The question now is at which share of Br replaced by I the maximum zone-centre vibration frequency of BeBr2 (Ibam) reaches 495.91 cm⁻¹, to within 5.00 cm⁻¹. I answer it with r2SCAN+D3(BJ) calculations in the unnamed plane-wave code. My calculations are limited to the following settings: 0, 25, 50, 75 and 100 %.

To start, I take 75 % and get 528.80 cm⁻¹. That is too high, and a single run does not tell me which way to go, so I try 100 % next. This gives 497.67 cm⁻¹. That meets the target 495.91 cm⁻¹ within the tolerance, and I stop.